The aim is the strain along [1-100] under uniaxial stress giving WMoTe2S2 (P3m1) a transverse strain of 0.156 %, within 0.030 %, found by rev-vdW-DF2 calculations in VASP. Results are available solely for -1.6, -0.8, +0.8 and +1.6 %.

The first run, at +0.8 %, gives −0.144 %. The value so far is too low. Since a crystal that is stretched in one direction usually shrinks across it, the next run uses −0.8 %, which gives 0.165 %. The result matches the target of 0.156 % within the tolerance, so the search ends after two runs. Interpolation between the runs places the exact value of 0.156 % at about −0.753 %.